**Finding the strain along [1-100] under uniaxial stress that gives HfNbCN (R3m) a chosen uniaxial stress**

The aim is to find the strain along [1-100] under uniaxial stress that brings the uniaxial stress of HfNbCN (R3m) to -6.412 GPa within 1.000 GPa. We calculate this with r2SCAN in VASP. We compute this quantity only at -3, -1.5, +1.5 and +3 %.

A first calculation at -3 % gives -13.998 GPa.

Because more stretching needs more tensile stress and the present value is too low, we choose -1.5 % as the next setting. It gives -6.852 GPa. This result lies within the tolerance, and the search ends.